Using PBEsol in the unnamed code, runs at several settings of the pressure are made until the volume per atom of ScB2 (P6/mmm) lies within 0.01 Å³ of 9.69 Å³. The available settings are limited to 0, 1.5, 3 and 6 GPa.

The first run, at 0 GPa, gives 9.83 Å³. It is known that pressure lowers the volume per atom. With the value so far too high, the search moves to 1.5 GPa, which yields 9.76 Å³.

Drawing a straight line through the last two results gives about 3.0 GPa for the target. We use 3 GPa, the nearest available setting, and obtain 9.69 Å³. This meets the target of 9.69 Å³ within the tolerance, and no further runs are needed.